A target band gap among crystals of space group I-4m2 that contain phosphorus

To find which of 10 crystals of space group I-4m2 that contain phosphorus has a band gap of 1.33 eV within 0.20 eV, we run PBE calculations in Quantum ESPRESSO 7.5, one candidate at a time. The crystal structures had been relaxed beforehand with PBEsol.

For guidance, the table below gives the known mean atomic mass of every candidate.

```
candidate   mean atomic mass (u)
Al5SbAs2P2                 46.85
InB2AsP2                   45.55
Al2In3P5                   55.33
In5As2P3                   81.69
Al5As2P3                   37.77
In5SbAs2P2                 90.77
YScP2O8                    26.98
Lu2AsPO8                   48.65
Ga5SbAs2P2                 68.22
AlGa2P3                    43.23
```

Looking at earlier results for crystals of space group I-4m2 that contain phosphorus, a higher mean atomic mass usually comes with a smaller band gap. The search makes use of this.

The search opens with Ga5SbAs2P2, and its band gap is 0.50 eV. The value falls short, so we move to Al2In3P5, with a lower mean atomic mass of 55.33 u, and obtain 1.31 eV. It therefore matches the target of 1.33 eV, and the search is complete.